The aim here is to find the biaxial strain in the (0001) plane at which the density of HfTi4V2N7 (R3m) reaches 7.352 g/cm³, to within 0.010 g/cm³. This was done with calculations using PBEsol in VASP 6.6.1. The calculations were limited to the settings -2.25, -1.5, -0.75 and 0 %. Any answer therefore refers to one of these values rather than to a point in between.

I started at -0.75 %, which gives 7.287 g/cm³.
It is known that stretching a crystal usually lowers its density. As the result up to this point was too low, this pointed towards -2.25 %, which gave 7.420 g/cm³.
A straight line through the last two runs reaches the target at about -1.48 %. The nearest available setting is -1.5 %, which gives 7.353 g/cm³.
The result is within the tolerance of the target, so the search finished after three runs.